The task is to find, among 11 crystals of space group P-6m2, one whose bulk modulus is 55.7 GPa, within 10.0 GPa. Candidates are calculated one after another with PBEsol in VASP. We start from the mean nearest-neighbour distance of each candidate, known from earlier calculations:

| candidate | mean nearest-neighbour distance (Å) |
|---|---|
| ScCu2IN2 | 2.1530 |
| TiMo2CN2 | 2.1476 |
| NiRh3 | 2.5717 |
| MgHgSe2 | 2.6341 |
| TiTaCo6 | 2.4395 |
| KPb2PCl2 | 2.9924 |
| BaAlPb | 3.0548 |
| Na6BiP | 2.9460 |
| HfTiC2 | 2.1710 |
| WN2 | 1.6356 |
| Mg7Cd | 3.1262 |

Earlier results for crystals of space group P-6m2 point to a trend. A larger mean nearest-neighbour distance mostly comes with a lower bulk modulus, so we pick candidates accordingly.

The first candidate is BaAlPb, with a bulk modulus of 35.2 GPa.

The result is below the target, which points to a crystal with a smaller mean nearest-neighbour distance. For KPb2PCl2, with a mean nearest-neighbour distance of 2.9924 Å, the value obtained is 34.7 GPa.

With KPb2PCl2, the value moved the wrong way despite the guide, which shows that the mean nearest-neighbour distance does not decide everything. We carry on. Because the result is too low, Na6BiP is calculated next. Its mean nearest-neighbour distance of 2.9460 Å is smaller, and it yields 21.7 GPa.

Na6BiP does not follow the rule of thumb: its result lies further from the target. Other things besides the mean nearest-neighbour distance matter, and the search continues. Because the result is too low, NiRh3 is calculated next. Its mean nearest-neighbour distance of 2.5717 Å is smaller, and it yields 274.4 GPa.

The value is above the target. A larger mean nearest-neighbour distance is therefore sought, and MgHgSe2 (2.6341 Å) is calculated next, giving 53.3 GPa.

The value is within the tolerance, so the search ends with this crystal after five runs.